The task was to find the pressure that brought the density of states near the Fermi level of PtMo3 (Pm-3n) to 0.971 states/eV per atom, within 0.006 states/eV per atom. Each run was an r2SCAN calculation done in GPAW 26.7.0. We could only run calculations at 0, 5, 10 and 20 GPa, so we limited the search to these settings.

We began with a run at 0 GPa, which gave 1.030 states/eV per atom. We had started at one end of the range, and the result there was already too high. Because no setting lay further out on that side, the search could only continue in the other direction. The next run used 5 GPa and returned 0.999 states/eV per atom.

From the last two points, a straight line gave about 9.5 GPa for the target. The nearest available setting was 10 GPa. It gave 0.969 states/eV per atom. Since this was close enough to the target of 0.971 states/eV per atom, no further runs were needed.

Here are all of the runs from this walkthrough, listed in the order they were made.

```
pressure (GPa)  DOS within 0.2 eV of the Fermi level (states/eV per atom)
0                                                                   1.030
5                                                                   0.999
10                                                                  0.969
```